We seek the share of Ag replaced by Na at which LiAgS (half-Heusler) has a maximum zone-centre vibration frequency of 319.27 cm⁻¹, to within 3.00 cm⁻¹, and we use PBE in GPAW 26.7.0 to find it. The calculations cover only the settings 0, 25, 50, 75 and 100 %.

We start the search at 50 %, which gives 341.49 cm⁻¹.

Too high a value and only one run leave the direction open. A second calculation at 100 % returns 352.07 cm⁻¹.

Since the last change leads the wrong way, the next run goes to 25 % on the other side. It yields 319.49 cm⁻¹.

Here the result reaches the target of 319.27 cm⁻¹ within the tolerance, and the search ends.